At which shear strain ε_xy does the shortest interatomic distance of InP (zinc blende) reach 2.522 Å, within 0.001 Å? Calculations with LDA in the unnamed code answer this. Runs are possible only at 0, +1.14, +1.43 and +1.71 %.

First run: +1.14 %. Result: 2.517 Å.
This is too low. One run does not show which way to go. So a second run is made at 0 %. It gives 2.523 Å.
The value lies within the tolerance, so we stop.